This search covers 12 crystals that contain tellurium. The target is an effective hole mass of 0.527 mₑ, with a tolerance of 0.020 mₑ, and I calculate the candidates singly with GLLB-SC in GPAW. For the structures I used geometries previously relaxed with PBEsol.

For each candidate, the band gap from earlier calculations is listed below.

| candidate | band gap (eV) |
|---|---|
| Al2Te3 (R3) | 1.747 |
| LiBiTeSe (Pmn2_1) | 1.524 |
| Cs2TeCl6 (Fm-3m) | 4.114 |
| Ba2TeS (P4/mmm) | 3.266 |
| ZnBeCd4Te4Se2 (P3m1) | 1.036 |
| ZnCdTe2 (R3m) | 1.429 |
| SrTe (rock salt) | 3.329 |
| Ba3Te2Se (P-6m2) | 3.541 |
| ZnCdSiTe4 (Aem2) | 2.379 |
| Be4TeSe3 (P-43m) | 3.326 |
| GePbBi2Te5 (P1) | 0.718 |
| Cd4TeSeS2 (I-42m) | 1.599 |

For crystals that contain tellurium, the effective hole mass is mostly larger where the band gap is larger, according to earlier results. This guided my choice.

I started with SrTe. Its effective hole mass comes out as 0.415 mₑ. The value is too low. So the next pick is Ba3Te2Se, whose band gap is larger, at 3.541 eV. It gives 0.526 mₑ. The calculation for Ba3Te2Se gives 0.526 mₑ, which meets the target. I needed two runs.